Using Quantum ESPRESSO with PBE+D3(BJ), we calculate the effective electron mass of 9 crystals of space group P3m1 one at a time until one comes within 0.009 mₑ of 0.326 mₑ. The geometries were taken from an earlier relaxation carried out with PBEsol.

Earlier calculations give the minimum direct gap of each candidate, as listed below.

\begin{tabular}{lr}
\hline
candidate & minimum direct gap (eV) \\
\hline
ZnCdTe2 & 0.883 \\
MgZnCdO3 & 1.145 \\
Al3As2P & 2.145 \\
Zn3CdSeS3 & 1.401 \\
Al2GaP3 & 2.105 \\
SiC5 & 3.160 \\
MgCd3Se2S2 & 0.947 \\
Zn8Se3S5 & 1.580 \\
Al2InP3 & 1.907 \\
\hline
\end{tabular}

The choice is guided by earlier results for crystals of space group P3m1: those whose minimum direct gap is larger mostly have an effective electron mass that is larger.

1. Our first calculation, for SiC5, yields 0.427 mₑ.
2. Too high, so a smaller minimum direct gap is called for. The next choice is Al3As2P, at 2.145 eV, and it yields 0.326 mₑ.

That makes it the crystal the search was after, and it ends after two runs.